This section searches 10 crystals of space group F-43m that contain oxygen for one with a minimum direct gap of 4.788 eV within 0.100 eV. Each candidate's minimum direct gap is calculated in turn with PBE0, using VASP 6.6.1. Prior to these calculations, all structures had been relaxed using PBEsol. Each candidate's mean atomic mass is known beforehand and is given in the table below.

| candidate | mean atomic mass (u) |
|---|---|
| Mg4SiSnO8 | 26.6 |
| KSrHfBiO6 | 61.0 |
| TiGeO4 | 30.7 |
| SnSiO4 | 35.1 |
| Mg4SiPbO8 | 32.9 |
| ZnGa4CdO8 | 41.8 |
| SrLiHfBiO6 | 57.8 |
| TiSiO4 | 23.3 |
| Mg4SiGeO8 | 23.3 |
| Mg4TiSiO8 | 21.5 |

The choice is guided by earlier results for crystals of space group F-43m that contain oxygen, in which a higher mean atomic mass usually accompanies a smaller minimum direct gap.

Starting with Mg4TiSiO8 gives a minimum direct gap of 7.256 eV. The result lies above the target. The next choice, SrLiHfBiO6, has a higher mean atomic mass of 57.8 u and gives 4.072 eV. Since the result is below the target, ZnGa4CdO8 is chosen next for its lower mean atomic mass of 41.8 u. Its result is 4.459 eV. Linear estimate from the last two results: mean atomic mass about 28.2 u. Closest remaining candidate: Mg4SiSnO8, at 26.6 u. Result: 5.711 eV. Drawing a straight line through the two latest results gives a mean atomic mass of about 37.8 u. SnSiO4, with 35.1 u, is the nearest of those remaining and gives 5.632 eV. No crystal meeting the requirement was identified. The results gathered so far, together with the selection rule, indicate a mean atomic mass in the range 35.1 u to 41.8 u. There is no untried candidate in that range. Of the crystals examined, ZnGa4CdO8 came nearest, at 4.459 eV.